Screening of crystals with the rock-salt structure by maximum zone-centre phonon frequency without LO shift

To find a maximum zone-centre phonon frequency without LO shift of 122.35 cm⁻¹ within 10.00 cm⁻¹ among 10 crystals with the rock-salt structure, the candidates are calculated one by one with PET-OMat-S in UPET.

The table below lists the volume per atom of every candidate, taken from earlier calculations.

```
candidate  volume per atom (Å³)
YAs                      24.773
HfC                      12.523
MgO                       9.641
NdSe                     26.742
HgTe                     29.068
ScSb                     25.586
TiN                       9.624
RbCl                     37.639
ScP                      18.831
NdO                      16.056
```

Within crystals with the rock-salt structure, earlier results link a larger volume per atom to a smaller value of maximum zone-centre phonon frequency without LO shift in most cases. The candidates are chosen accordingly.

The calculation for MgO, taken first, yields 369.47 cm⁻¹.

Because the result is too high, ScSb is calculated next. Its volume per atom of 25.586 Å³ is larger, and it yields 197.66 cm⁻¹.

This result is too high, so the next candidate has a larger volume per atom: HgTe, with 29.068 Å³. It gives 63.27 cm⁻¹.

From a linear estimate, the target corresponds to a volume per atom of about 27.537 Å³. The search continues with NdSe, whose volume per atom of 26.742 Å³ is nearest, and obtains 176.94 cm⁻¹.

No untried candidate has a volume per atom between 26.742 Å³ and 29.068 Å³, which is the range that the guiding rule and the results so far indicate for the wanted crystal. The search therefore stops at this point. Its closest result was the value of 176.94 cm⁻¹ for NdSe.